We seek the biaxial strain in the (001) plane at which MgO2 (Pa-3) has a mean nearest-neighbour distance of 1.707 Å (tolerance 0.001 Å). The mean nearest-neighbour distance is calculated with MS-PBEl, using VASP 6.6.1. Calculations can only be run at the following settings: -1.5, -1, -0.5 and 0 %.

At 0 % the result is 1.715 Å. The current result is too high. Given that stretching a crystal usually moves its atoms apart, −0.5 % is the sensible next choice, and it yields 1.711 Å. A straight line through the last two runs reaches the target at about −1.00 %. The nearest available setting is −1 %, which gives 1.707 Å. The result agrees with the target of 1.707 Å within the tolerance, so no further runs are needed.